## Picking one of the silicon-doped crystals that contain oxygen by its maximum gap near the Fermi level

We have 10 silicon-doped crystals that contain oxygen. We want one with a maximum gap near the Fermi level of 4.95 eV, give or take 0.10 eV. Each candidate is calculated in turn, using HSE06 in the unnamed code. We already know the change in volume per atom of every candidate from earlier calculations. Here they are.

```
candidate  crystal structure                      defect  change in volume (%)
Cu2GeO4             I4_1/amd  Si-doped, cell of 28 atoms                 -0.83
Ba2SnO4               I4/mmm  Si-doped, cell of 35 atoms                 -3.24
KPH2O4                  Fdd2  Si-doped, cell of 32 atoms                  2.83
Na3InP2O8               C2/m  Si-doped, cell of 56 atoms                  0.68
CaGe2O5                 Pbam  Si-doped, cell of 32 atoms                 -1.51
Y2O3                    C2/m  Si-doped, cell of 45 atoms                  3.05
NiO                     R-3m  Si-doped, cell of 64 atoms                  1.64
ZnGeO3                   R3c  Si-doped, cell of 40 atoms                 -1.42
Y2CN2O2             P6_3/mmc  Si-doped, cell of 42 atoms                  1.81
La2MgGeO6                R-3  Si-doped, cell of 40 atoms                 -1.45
```

Here a rule from silicon-doped crystals that contain oxygen helps. As the change in volume per atom goes up, the maximum gap near the Fermi level mostly goes down in these crystals. We choose accordingly.

We start with Si-doped Y2O3. The result is 2.11 eV.

Since the value is too low, a crystal with a smaller change in volume per atom is chosen next. This is Si-doped CaGe2O5, with -1.51 %, and it gives 4.91 eV.

This crystal meets the target, 4.95 eV, and we stop after two runs.